Which of 11 point defects in crystals that contain aluminium has a maximum gap near the Fermi level of 0.4 eV, within 0.1 eV? I worked through them one at a time with PBEsol calculations in VASP. From earlier calculations I already had the distance to the site's neighbours of each candidate:

| candidate | crystal structure | defect | mean distance to neighbours (Å) |
|---|---|---|---|
| Al4SbAs3 | Pmm2 | Bi-doped, cell of 32 atoms | 2.68 |
| AlN | wurtzite | Cd-doped, cell of 36 atoms | 2.16 |
| Al2SbP | P3m1 | 25% Si | 2.42 |
| ScAl2GaO6 | Imm2 | N-doped, cell of 40 atoms | 1.99 |
| AlF3 | R-3c | Ga-doped, cell of 32 atoms | 1.88 |
| Al2AsP | R3m | Ga-doped, cell of 28 atoms | 2.41 |
| YScAl4N6 | Cm | C-doped, cell of 36 atoms | 2.03 |
| Al2Ga4As3P3 | P3m1 | Si-doped, cell of 36 atoms | 2.40 |
| AlGaO3 | R3 | Zn-doped, cell of 40 atoms | 2.16 |
| Al3SbAs2 | P3m1 | Si-doped, cell of 24 atoms | 2.43 |
| MgZnAl4O8 | F-43m | Pb-doped, cell of 28 atoms | 2.25 |

In earlier results for point defects in crystals that contain aluminium, the ones with a larger distance to the site's neighbours mostly had a smaller maximum gap near the Fermi level, which is what I used here. I began with Ga-doped Al2AsP. Its maximum gap near the Fermi level comes out at 1.3 eV. This is too high, so a crystal with a larger distance to the site's neighbours is next: Al2SbP with 25% Si, with 2.42 Å. It gives 0.4 eV. So this is the crystal I was looking for.